### The strain along [1-100] under uniaxial stress required for a given mean nearest-neighbour distance of LiTaS2 (P6_3/mmc)

This entry determines the strain along [1-100] under uniaxial stress at which LiTaS2 (P6_3/mmc) attains a mean nearest-neighbour distance of 2.491 Å, within a tolerance of 0.001 Å. The calculations use r2SCAN and were run in VASP. Calculations can be performed only at the following settings: -1.5, -1, -0.5 and 0 %.

A first calculation at 0 % yields 2.505 Å. At this stage the result is too high. It is known that stretching a crystal usually moves its atoms apart, and the search therefore moves to -0.5 %, where the value is 2.500 Å. Drawing a straight line through the two most recent results, one expects the target at roughly -1.40 %. At -1.5 %, the nearest setting to this, the value is 2.491 Å. The result is thus close enough to the target, and the search is complete after three runs.